# Finding the biaxial strain in the (001) plane that gives K3SbO4 (P-43n) a set volume per atom

Which biaxial strain in the (001) plane gives K3SbO4 (P-43n) a volume per atom of 20.510 Å³, within 0.070 Å³? Runs with HSE06 in VASP 6.6.1 settle it. Runs can be done only at -4.5, -3, -1.5 and 0 %.

The run at 0 % comes first and returns 20.932 Å³. The value so far is too high. Since stretching a crystal usually gives it more volume, the next setting is -1.5 %, which gives 20.475 Å³. That meets the target 20.510 Å³ within the tolerance. Search complete after two runs.